The minimum direct gap of ZrS2 (CdI2 type) as a function of the strain along [0001] under uniaxial stress

The question here is which strain along [0001] under uniaxial stress brings the minimum direct gap of ZrS2 (CdI2 type) to 1.45 eV within 0.01 eV, and we address it with rev-vdW-DF2 in VASP 6.6.1. Runs were possible at -1.5, -1, -0.5 and 0 % and at no other settings, which limits the question to these points.

Starting at -1.5 %, the calculation returns 1.36 eV. With the first run at a limit of the range and its value too low, the search could move in one direction only. It turned next to -0.5 %, and the result was 1.42 eV. Following a linear estimate of about 0.00 % from the last two runs, we take the closest available setting, 0 %, which gives 1.45 eV. That is close enough to the target of 1.45 eV, and the search is complete after three runs.